At which biaxial strain in the (100) plane does the volume per atom of WTeO6 (Cmmm) reach 14.25 Å³, within 0.04 Å³? This was determined with r2SCAN calculations in VASP 6.6.1. Runs are restricted to -1.6, -0.8, 0, +0.8 and +1.6 %.

The search begins at 0 %, where the result is 14.61 Å³. The value obtained so far is too high. Since stretching a crystal usually gives it more volume, the next run uses -1.6 %, which gives 14.23 Å³. The result meets the target of 14.25 Å³ within the tolerance, which ends the search.